**Finding the pressure that gives La2AlRuO6 (P4/mmm) the wanted lattice parameter a**

The target was a lattice parameter a of 3.84 Å for La2AlRuO6 (P4/mmm), with a tolerance of 0.01 Å, and the setting to find was the pressure. All runs used PBEsol in Quantum ESPRESSO. Only the settings 0, 3, 6, 9 and 12 GPa were available for runs, so I could not check anything in between.

Starting at 0 GPa, I got 3.86 Å. With the result too high, I used the fact that pressure usually shortens the lattice parameters to pick the side of the next step. 6 GPa gave 3.82 Å. A linear estimate from the previous two points gave about 3.0 GPa. I ran the nearest available setting, 3 GPa, which gave 3.84 Å. That matched the target of 3.84 Å within the tolerance, so I stopped.